### Uniaxial stress of MgZn5O6 (Cm) as a function of strain along [100] under uniaxial stress

At which strain along [100] under uniaxial stress does the uniaxial stress of MgZn5O6 (Cm) reach -1.8 GPa, within 0.2 GPa? We answer this with rigid-ion Morse calculations in LAMMPS. Calculations are available only at -2.4, -1.2, +1.2 and +2.4 %.

At -2.4 %, the result is -2.3 GPa. With the value too low, the next step follows from physics: more stretching needs more tensile stress. Hence +1.2 %, giving 1.2 GPa. With the target enclosed by -2.4 % and +1.2 %, the next run is at -1.2 %. The result is -1.2 GPa. No available setting reaches the target of -1.8 GPa within tolerance. The results for the neighbours -2.4 % and -1.2 % lie on either side, with -2.4 % closest at -2.3 GPa. A straight line between them meets the target at about -1.9 %.